Which share of Nb replaced by W gives Nb (bcc) a lattice parameter a of 3.226 Å? We accept any result within 0.006 Å. To find out, we run AM05 calculations in VASP. Keep in mind that only a few settings are available. They are 0, 25, 50, 75 and 100 %.

The first run is at 100 %. It gives 3.151 Å. A result that is too low at the outermost setting leaves only one direction open. The subsequent run therefore used 75 %, for which the value was 3.173 Å. Draw a straight line through the last two runs. It reaches the target at about 15 %. The nearest available setting is 25 %, which gives 3.230 Å. We have hit the target within the tolerance. The search is over.

The next table repeats each run from the steps above. The rows follow the order of the runs.

| share replaced (%) | a (Å) |
|---|---|
| 100 | 3.151 |
| 75 | 3.173 |
| 25 | 3.230 |